The target is a volume per atom of 10.815 Å³ for Pd (fcc), with a tolerance of 0.200 Å³. The share of Pd replaced by Co is varied, and each setting is calculated with rSCAN in VASP 6.6.1. Only the values 0, 25, 50, 75 and 100 % can be sampled in the calculations.

We start at 25 %. The result is 14.069 Å³. The result is above the target. A single run cannot show the direction, so the next run is at 50 %. It gives 13.104 Å³. The last step went the right way but not far enough. The next run is at 75 %, further on, and gives 11.953 Å³. A linear estimate from the last two runs puts the target near 100 %. The closest setting is 100 %. It gives 10.778 Å³. The result is within the tolerance, so the search stops. In total we made four runs.